**Ca3VAs2C (P-6m2): adjusting biaxial strain in the (0001) plane to reach a set mean nearest-neighbour distance**

The mean nearest-neighbour distance of Ca3VAs2C (P-6m2) should come to 2.566 Å, within 0.001 Å. The biaxial strain in the (0001) plane that achieves this is sought with PBEsol in Quantum ESPRESSO 7.5. At 0, +1, +2 and +3 % a run is possible, and at no other setting.

A first calculation at 0 % returns 2.560 Å.

Because stretching a crystal usually moves its atoms apart, a value that is too low calls for a move toward +1 %. There the result is 2.565 Å. Here the search ends, since the result is within the tolerance.